**Matching a target elastic constant C11 within a set of crystals that contain tin**

The question is which of 11 crystals that contain tin reaches an elastic constant C11 of 112.56 GPa within 8.00 GPa. Calculations with SevenNet-l3i5 in SevenNet address one candidate at a time.

Previously calculated volumes per atom of the candidates are as follows.

| candidate | volume per atom (Å³) |
|---|---|
| Nb3SnPb2O9 (P4/mmm) | 13.887 |
| MnNi2Sn (Heusler) | 13.834 |
| GeSnN2 (R-3m) | 12.917 |
| AgPd2Sn (Heusler) | 17.250 |
| Ni2RuSn (Heusler) | 13.822 |
| Ni4GeSn (P-6m2) | 12.888 |
| Sr2MnSnO6 (P-3m1) | 14.703 |
| Cu3AuSn4 (P-3m1) | 20.348 |
| Co3Ag3Sn2 (R3m) | 15.874 |
| ZnCr4SnC2 (P-6m2) | 12.016 |
| MgSnN2 (P3m1) | 14.504 |

Among crystals that contain tin, a larger volume per atom mostly goes with a lower elastic constant C11, according to earlier results. The search uses this.

1. Starting with Nb3SnPb2O9, the calculation gives 304.80 GPa.
2. Too high. Next is Cu3AuSn4, with the larger volume per atom of 20.348 Å³, giving 90.82 GPa.
3. That is too low. Next comes a crystal with a smaller volume per atom: Co3Ag3Sn2, at 15.874 Å³. It gives 197.39 GPa.
4. A candidate with a larger volume per atom should bring the value down. The next one is AgPd2Sn, whose volume per atom is 17.250 Å³, and it gives 113.99 GPa.

This crystal matches the target of 112.56 GPa. The search ends after four runs.